**Target density among crystals of space group P3m1 that contain nitrogen**

Which of 11 crystals of space group P3m1 that contain nitrogen has a density of 5.224 g/cm³, within 0.100 g/cm³? I calculate the density with LDA in CP2K, one candidate at a time.

For all candidates, the mean atomic mass is known in advance:

```
candidate    mean atomic mass (u)
Al2In2SbN3                     56
CdSiSbN                        69
AlInBN3                        32
Sc3GaIn2N6                     43
AlGa4InN6                      42
Co2IN                          65
MgSiN2                         20
GaIn5N6                        61
Al3Ga3Sb2N4                    49
InB5P2N4                       24
AlB2PN2                        18
```

Earlier results for crystals of space group P3m1 that contain nitrogen show that those with a higher mean atomic mass mostly have a higher density. I used this to choose among the candidates.

Starting with Al3Ga3Sb2N4, I obtain a density of 5.463 g/cm³. That is too high, so I take a crystal with a lower mean atomic mass next: Sc3GaIn2N6, with 43 u. It gives 5.236 g/cm³. So this crystal is the one I was looking for, found after two runs.